# Matching a desired mean nearest-neighbour distance within crystals that contain selenium

The aim is to find, among 12 crystals that contain selenium, a crystal whose mean nearest-neighbour distance is 2.6861 Å within 0.0200 Å. Each candidate is calculated in turn with LDA in SIESTA.

The table gives the known mean atomic mass for every candidate.

| candidate | structure | mean atomic mass (u) |
|---|---|---|
| Ge2Sn2SeS7 | P3m1 | 57.17 |
| ZnCu2GeSe4 | I-42m | 72.62 |
| GaTlTeSe | P4/mbm | 120.17 |
| Zn4Te2SeS | P-42m | 78.47 |
| HfSiSe | P4/nmm | 95.18 |
| RuMoTe2Se2 | P2/m | 101.69 |
| TaSbSe4 | Cm | 103.10 |
| BiAsTe2Se | R3m | 123.61 |
| W4Se7S | Cm | 110.02 |
| AgWP2Se6 | C2 | 82.75 |
| Mo4Te2Se3S3 | Pm | 81.01 |
| SnPb2Se3 | I4/mmm | 128.34 |

Among crystals that contain selenium, a higher mean atomic mass mostly goes with a larger mean nearest-neighbour distance. This is known from earlier results. We use it to choose the next candidate.

The search starts with TaSbSe4, which gives 2.6025 Å. The result is below the target. A higher mean atomic mass is chosen next: W4Se7S, with 110.02 u, which gives 2.4980 Å. The result for W4Se7S moved away from the target, against the rule of thumb. The mean atomic mass is therefore not all that counts. Since the value is too low, SnPb2Se3 is taken next for its higher mean atomic mass of 128.34 u. The result is 2.9994 Å. The last two results, joined by a straight line, point to a mean atomic mass of about 116.89 u. GaTlTeSe is nearest among those left (120.17 u) and gives 2.6747 Å. This crystal is the one that was sought. Its value matches the target of 2.6861 Å within the tolerance.